Which of 9 crystals that contain gallium had a minimum direct gap of 3.07 eV, within 0.20 eV? To find out, we calculated the minimum direct gap of one candidate at a time, using PBE in VASP. For each candidate, the mean nearest-neighbour distance was available from earlier calculations, and we gathered these values into the table below.

| candidate | mean nearest-neighbour distance (Å) |
|---|---|
| CsGaF4 (I-4m2) | 2.0255 |
| AlGa2P3O12 (C2) | 1.5877 |
| SrGa2P2 (P6_3/mmc) | 2.5902 |
| Al2GaSb3 (Imm2) | 2.6942 |
| Ga5InN6 (Cm) | 1.9783 |
| Ga3In2As2P3 (Cm) | 2.4425 |
| Sc7GaN8 (R-3m) | 2.2407 |
| AlGa3As3P (Amm2) | 2.4366 |
| GaAlN2 (Pca2_1) | 1.9147 |

Our choice was guided by earlier results for crystals that contain gallium. In those, a larger mean nearest-neighbour distance had mostly come with a smaller minimum direct gap. The first candidate was Al2GaSb3, and its minimum direct gap came out as 0.70 eV. This was too low, so next we chose a crystal with a smaller mean nearest-neighbour distance: Sc7GaN8, whose mean nearest-neighbour distance is 2.2407 Å. It gave 1.10 eV. Too low. We moved to a crystal with a smaller mean nearest-neighbour distance and chose GaAlN2, at 1.9147 Å. Its result was 2.85 eV. We were below the target. Following the rule of thumb, we tried AlGa2P3O12, whose mean nearest-neighbour distance of 1.5877 Å is smaller. The result was 4.75 eV. After four runs, the search ended without finding the crystal. The results, together with the rule we followed, put its mean nearest-neighbour distance between 1.5877 Å and 1.9147 Å. None of the remaining candidates lay in that window. The nearest value we obtained was 2.85 eV, for GaAlN2.